Finding a wanted effective electron mass among crystals of space group P3m1

This search asks which of 10 crystals of space group P3m1 has an effective electron mass of 0.35 mₑ to within 0.01 mₑ. Candidates are calculated one by one with WC, using FLEUR. We took the structures as relaxed with PBEsol and did not relax them again.

From earlier calculations, the candidates have the following minimum direct gaps.

```
candidate  minimum direct gap (eV)
ScInN2                        1.43
MgZn2Se3                      1.41
ScIn2N3                       0.70
AlGaInP3                      1.03
Ca2PCl                        2.05
Ca2AsCl                       1.74
YScGaN3                       1.73
ScGaInN3                      1.75
MgZn2O3                       1.20
SiSnC2                        1.96
```

The choice is guided by a trend seen in earlier results for crystals of space group P3m1: a larger minimum direct gap mostly means a larger effective electron mass.

We start with MgZn2O3, which gives 0.21 mₑ. This is too low, so we go to a crystal with a larger minimum direct gap: ScInN2, whose minimum direct gap is 1.43 eV. It gives 0.20 mₑ. The rule of thumb fails for ScInN2, whose result lies further from the target. So the minimum direct gap is only part of the story, and we go on. Since the value is too low, we move to ScGaInN3, which has a larger minimum direct gap (1.75 eV). The result is 0.37 mₑ. A linear estimate from the last two results places the target near a minimum direct gap of 1.71 eV. The closest remaining candidate is YScGaN3, with 1.73 eV. It gives 0.35 mₑ. The search ends with YScGaN3, which gives 0.35 mₑ. This took four runs.